The question is this. At which pressure does the lattice parameter c of Hf (hcp) reach 4.992 Å, within 0.003 Å? We answer it with calculations using r2SCAN in GPAW. Only a fixed set of settings can be run: 0, 1.5, 3 and 4.5 GPa.

The first run, at 0 GPa, gives 5.052 Å. Here the result is too high. Since pressure usually shortens the lattice parameters, we can tell where to look rather than guess. The next run uses 3 GPa, and it yields 5.010 Å. A linear estimate from the last two runs puts the target at about 4.3 GPa. The closest setting we can use is 4.5 GPa, and it gives 4.990 Å. That value is near enough to the target, so we stop after three runs.